### Picking a crystal by its mean nearest-neighbour distance from among crystals that contain indium

My aim was a crystal with a mean nearest-neighbour distance of 2.57 Å, within 0.03 Å, chosen from 11 crystals that contain indium. I calculated each candidate's mean nearest-neighbour distance in turn with SevenNet-l3i5 in SevenNet.

For every candidate, the mean atomic mass is already known:

| candidate | structure | mean atomic mass (u) |
|---|---|---|
| AlGa3In2N6 | P31m | 46 |
| BaAl2In2 | Imm2 | 84 |
| Nb3In | Pm-3n | 98 |
| AlGaIn2Sb4 | P-4m2 | 102 |
| Mg4NbInO8 | I-4 | 31 |
| ScInCd3O6 | R3m | 54 |
| InBN2 | Pmmn | 38 |
| AlIn3P4 | I-42m | 62 |
| AlGaIn3As3N2 | Cm | 69 |
| Ti2InS4I | P4/mmm | 58 |
| AlInSe3 | P6_3/mmc | 76 |

Among crystals that contain indium, earlier results suggest that a higher mean atomic mass mostly goes with a larger mean nearest-neighbour distance. That gave me a way to choose.

1. The first candidate is AlGaIn3As3N2, and its mean nearest-neighbour distance comes out as 2.20 Å.
2. The result is below the target, so I picked BaAl2In2, whose mean atomic mass is higher at 84 u. It gives 2.96 Å.
3. By a straight line through the last two points, the target should lie at a mean atomic mass near 76 u. I chose AlInSe3 (76 u) and got 2.59 Å.

This is the crystal I was looking for, and the search ends after three runs.